The aim is to find, among 10 crystals of space group P-3m1, one with a maximum zone-centre phonon frequency without LO shift of 355.66 cm⁻¹, within 20.00 cm⁻¹. Candidates are calculated one after another with PBEsol in VASP.

The mean atomic mass of every candidate is known beforehand:

| candidate | mean atomic mass (u) |
|---|---|
| Cu2Ir | 106.4 |
| Li2CuCl3 | 30.6 |
| LaSc2N3 | 45.1 |
| YIn5N6 | 62.3 |
| Sc3C2I | 47.6 |
| InAuPd2 | 131.2 |
| Y2O3 | 45.2 |
| SrSn2P2 | 77.4 |
| Sc2Ga3InN6 | 41.5 |
| ScAl3O6 | 22.2 |

For crystals of space group P-3m1, earlier results show that the maximum zone-centre phonon frequency without LO shift is mostly lower where the mean atomic mass is higher. This helps in choosing which candidate to try.

1. The first candidate is ScAl3O6. Its maximum zone-centre phonon frequency without LO shift comes out as 754.26 cm⁻¹.
2. Since the value is too high, SrSn2P2 is chosen next for its higher mean atomic mass, 77.4 u. It gives 251.84 cm⁻¹.
3. A straight line through the last two results reaches the target at a mean atomic mass near 66.0 u. Next is YIn5N6, closest at 62.3 u, which gives 576.07 cm⁻¹.

The search ends without a match. Based on the results so far and the rule that guided the search, the wanted crystal should have a mean atomic mass between 62.3 u and 77.4 u. None of the untried candidates falls in that range. The closest result was that of SrSn2P2, at 251.84 cm⁻¹.